Crystals that contain nitrogen: search by band gap

Target: a band gap of 0.847 eV ± 0.070 eV, among 9 crystals that contain nitrogen. Each band gap is calculated individually with PBE in GPAW 26.7.0.

The mean atomic mass of each candidate is already known:

\begin{tabular}{lrr}
\hline
candidate & structure & mean atomic mass (u) \\
\hline
ZrHf2TiN4 & Cm & 69.0 \\
YSc2AlIn2N6 & C2 & 43.3 \\
AlIn5AsPN4 & Cm & 63.6 \\
Ge5SnN8 & R-3m & 42.4 \\
MgSnN2 & R-3m & 42.8 \\
YAlGa4N6 & Cm & 39.9 \\
Lu3InN & Pm-3m & 130.7 \\
WMo7N8 & P3m1 & 60.5 \\
B2AsN & P-4m2 & 27.6 \\
\hline
\end{tabular}

Earlier results for crystals that contain nitrogen show that those with a higher mean atomic mass mostly have a smaller band gap. This guides the choice of the next candidate.

For ZrHf2TiN4, the first candidate, the calculated band gap is 0.000 eV. Below the target, so the search turns to a lower mean atomic mass. YAlGa4N6, at 39.9 u, yields 2.014 eV. A linear estimate from the last two results points to a mean atomic mass near 56.8 u. The closest remaining candidate is WMo7N8, at 60.5 u, with a result of 0.000 eV. From a linear estimate, the target lies at a mean atomic mass of about 51.8 u. Among the candidates left, YSc2AlIn2N6 is closest with 43.3 u, giving 1.606 eV. The search was aimed at 0.847 eV and is now closed without a result. Going by the results and the rule used to pick candidates, the mean atomic mass should lie between 43.3 u and 60.5 u. No untried candidate sits in that interval. The best approach came from YSc2AlIn2N6, with 1.606 eV.